Strain normal to the plane of MgGeO3 (R32) as a function of biaxial strain in the (11-20) plane

We want to know the biaxial strain in the (11-20) plane at which MgGeO3 (R32) has a strain normal to the plane of -0.570 %, to within 0.100 %. The runs below were done with r2SCAN in VASP 6.6.1. Results can be looked up for the settings -1.6, -0.8, +0.8 and +1.6 %, but not for any intermediate setting.

Starting at +1.6 %, we obtain -1.104 %. At this point the result is too low. It is known that a crystal that is stretched in a plane usually gets thinner across it. The search therefore continues with +0.8 %, and the value becomes -0.554 %. This is within the tolerance, so the search stops here.